# Among crystals of space group Pmmm that contain bromine, a crystal with a given effective hole mass

Among 9 crystals of space group Pmmm that contain bromine, the aim is to find one with an effective hole mass of 0.148 mₑ, within 0.030 mₑ, by calculating the effective hole mass with PBEsol in GPAW for one candidate after another.

Listed below is the band gap of each candidate, taken from earlier calculations.

| candidate | band gap (eV) |
|---|---|
| Cs2IBr | 3.7 |
| Rb2SnPbIBr5 | 0.6 |
| Cs2GeSnI4Br2 | 0.9 |
| CsSnBr2Cl | 1.6 |
| NaZnHBr2 | 1.5 |
| Cs2SnPbIBr5 | 0.6 |
| Rb2CaSnIBr5 | 1.0 |
| K2SnPbIBr5 | 0.5 |
| KPbIBrCl | 1.1 |

Among crystals of space group Pmmm that contain bromine, a larger band gap has mostly gone with a larger effective hole mass in earlier results, and this guides the search. The first candidate is CsSnBr2Cl, and its effective hole mass comes out as 0.353 mₑ. Too high a result calls for a smaller band gap, and Rb2CaSnIBr5, with 1.0 eV, gives 0.137 mₑ. Since this is within the tolerance of the target value, this crystal is the one that was looked for, found after two runs.